In this example we ask at which share of Zn replaced by Be the shear modulus of ZnSe (zinc blende) reaches 31.40 GPa, within 1.00 GPa. We answer the question with calculations using PET-OMAD-S in UPET. Only the settings 0, 25, 50, 75 and 100 % are available for the calculations.

The first run, at 0 %, gives 27.90 GPa. With the first run at an end of the range and its result too low, the remaining candidates lie on one side. 50 % is run next and gives 38.24 GPa.

If we draw a straight line through the last two runs, it meets the target at roughly 17 %. We therefore take the nearest available setting, 25 %, and obtain 33.55 GPa. This search finds no suitable setting. The target of 31.40 GPa lies between the results of the neighbouring settings 0 % and 25 %, and both are outside the tolerance. The result of 25 %, 33.55 GPa, is the closer one. If we draw a straight line between the two results, it reaches the target at about 15 %.